Matching a wanted density of states near the Fermi level within crystals that contain vanadium

Which of 9 crystals that contain vanadium has a density of states near the Fermi level of 0.853 states/eV per atom, within 0.020 states/eV per atom? The density of states near the Fermi level is calculated with PBE in GPAW, one candidate at a time. The structures used here are those relaxed with LDA.

The candidates, with their known mean atomic mass:

```
candidate        mean atomic mass (u)
ZrV2W3 (Cmmm)                  124.10
TaNbVC3 (P3m1)                  60.14
TaVS5 (Pm)                      56.03
Sc2VN3 (P-3m1)                  30.48
V3CN2 (R32)                     32.14
VAlFeCo (F-43m)                 48.18
NbVCo6 (P4/mmm)                 62.18
VCoSe4 (Cmmm)                   70.96
VCoS4 (Cmmm)                    39.69
```

The choice is guided by earlier results for crystals that contain vanadium: where the mean atomic mass is higher, the density of states near the Fermi level is mostly higher as well. For VCoS4, the first candidate, the density of states near the Fermi level is 0.626 states/eV per atom. Too low, hence a higher mean atomic mass. NbVCo6, at 62.18 u, gives 0.855 states/eV per atom. The value falls inside the tolerance, so the search stops with this crystal.